The aim of this series is to determine at which biaxial strain in the (100) plane the density of states near the Fermi level of NbMo (Cmmm) reaches 0.60 states/eV per atom, within 0.01 states/eV per atom. Calculations with PBEsol in VASP are used to answer this. The available settings are limited to -1.5, 0, +1.5 and +3 %, and calculations at intermediate values are not possible.

The initial run was made at +3 % and produced 0.69 states/eV per atom. The first run used the setting at one end of the range, and its value came out too high. That leaves only the settings on one side, so +1.5 % is tried next. It gives 0.65 states/eV per atom.

A straight line through the last two runs reaches the target at about -0.4 %. The nearest available setting is 0 %, which gave 0.62 states/eV per atom. A linear estimate from the last two results places the target at about -1.0 %. The run was made at -1.5 %, the closest setting available, and yielded 0.60 states/eV per atom. This lies within the tolerance of the target, and the search is concluded after four runs.